Target: volume per atom of TaNbW2C4 (P2/m) equal to 10.916 Å³, within 0.010 Å³. The biaxial strain in the (100) plane needed is found from r2SCAN calculations in VASP 6.6.1. The available settings are limited to -1, -0.5, 0, +0.5 and +1 %.

Starting at −1 %, a value of 10.664 Å³ is found. Because stretching a crystal usually gives it more volume, and the value obtained so far is too low, the search was moved to 0 %. This run gave 10.786 Å³.

The last two runs, joined by a straight line, put the target near +1.07 %. At +1 %, the nearest available setting, 10.910 Å³ is obtained. The result lies within the tolerance of the target, so the search was ended after three runs.

The runs described above are tabulated below in order of execution.

\begin{tabular}{lr}
\hline
strain (\%) & volume per atom (Å³) \\
\hline
-1 & 10.664 \\
0 & 10.786 \\
1 & 10.910 \\
\hline
\end{tabular}